**Search over strain along [001] under uniaxial stress for a target minimum direct gap in Al3InSb4 (Amm2)**

The strain along [001] under uniaxial stress is sought at which Al3InSb4 (Amm2) has a minimum direct gap of 0.53 eV (tolerance 0.01 eV). Runs are done with PBEsol in ABINIT. The geometries were taken from a previous relaxation with PBE. The search is confined to -1, 0, +1 and +2 %, since runs are possible at these settings only.

Starting at 0 %, the result is 0.61 eV.
The value exceeds the target. To establish which way to go, a run at -1 % follows. It gives 0.65 eV.
Fitting a straight line to the last two results puts the target near +2.0 %. A run at +2 %, the nearest available setting, yields 0.51 eV.
Runs at 0 % and +2 % lie on either side of the target. At +1 %, in between, the value is 0.56 eV.
Between +1 % and +2 % there is no further setting to try, and the target of 0.53 eV sits between their results without either being close enough. The nearest value is 0.51 eV, from +2 %. Interpolation between the two points puts the target at about +1.6 %.